At which biaxial strain in the (100) plane does the minimum direct gap of TiSn3Se2S6 (C2) reach 0.546 eV, within 0.004 eV? Calculations with r2SCAN in VASP answer this. The available settings are limited to -1.6, -0.8, 0, +0.8 and +1.6 %.

The first run, at 0 %, gives 0.512 eV.

Since the value is too low and its trend unknown, the next run goes to +1.6 % and gives 0.553 eV.

The target lies between the results at 0 % and +1.6 %, so the next run is at +0.8 %. It gives 0.535 eV.

The target of 0.546 eV falls between the results of the neighbouring settings +0.8 % and +1.6 %. No setting lies between them, and neither result is within the tolerance. +1.6 % gives the closest value, 0.553 eV. Linear interpolation estimates the crossing at about +1.29 %.